The volume per atom of Cu (fcc) as the strain along [001] under uniaxial stress is varied

This section finds the strain along [001] under uniaxial stress that gives Cu (fcc) a volume per atom of 11.426 Å³, within 0.005 Å³. All runs used PBEsol as implemented in GPAW. Only -1.5, 0, +1.5 and +3 % are available as settings for the runs.

A first calculation at 0 % yields 11.454 Å³. The current result is too high. Because stretching a crystal usually gives it more volume, the search moved to −1.5 %, which gave 11.425 Å³.

The search stops here, since the result matches 11.426 Å³ within the tolerance. Interpolated between runs, 11.426 Å³ is reached at about −1.45 %.